Searching crystals of space group Immm for a given bulk modulus

The question is which of 15 crystals of space group Immm has a bulk modulus of 63.8 GPa, within 7.0 GPa. I calculated the bulk modulus one candidate at a time with MACE-MPA-0 in MACE. The table below lists the mean nearest-neighbour distance of every candidate, as known from earlier calculations.

| candidate | mean nearest-neighbour distance (Å) |
|---|---|
| HfNb3O8 | 2.0540 |
| NbCr2N3 | 2.0517 |
| Nb3RuO8 | 2.0237 |
| NiRu2Si6 | 2.3595 |
| Ti2NbN3 | 2.1117 |
| Y3Sb2P | 2.9481 |
| Ta2Nb3C5 | 2.2355 |
| Mg4CoO5 | 2.1318 |
| Sc2GaN3 | 2.1777 |
| Co2Cu3 | 2.4816 |
| Co5NiPt2 | 2.5833 |
| Si3SnO8 | 1.8123 |
| Th2ZnN3 | 2.2099 |
| Y2ScIn2N5 | 2.3418 |
| Mn2Co3 | 2.4938 |

In earlier results for crystals of space group Immm, the ones with a larger mean nearest-neighbour distance mostly had a lower bulk modulus, which is what I used here.

I started with Mg4CoO5, which gives 148.2 GPa.

With the value too high, the next candidate is Co2Cu3, with a larger mean nearest-neighbour distance (2.4816 Å). It yields 146.3 GPa.

This is too high, so a crystal with a larger mean nearest-neighbour distance is next: Y3Sb2P, with 2.9481 Å. It gives 67.3 GPa.

So this crystal is the answer, after three runs.